# What biaxial strain in the (0001) plane gives NaTiBrN (R3m) the wanted density

Question: at which biaxial strain in the (0001) plane does the density of NaTiBrN (R3m) reach 4.36 g/cm³, within 0.02 g/cm³? I answer it with optB86b-vdW calculations in VASP 6.6.1. My calculations are restricted to -1.5, 0, +1.5 and +3 %, so the answer has to come from those runs.

Starting point: 0 %, giving 4.26 g/cm³. Stretching a crystal usually lowers its density. With the current value too low, that points me to −1.5 %, and the run there gives 4.36 g/cm³. Done: −1.5 % gives 4.36 g/cm³, close enough to 4.36 g/cm³. Total: two runs.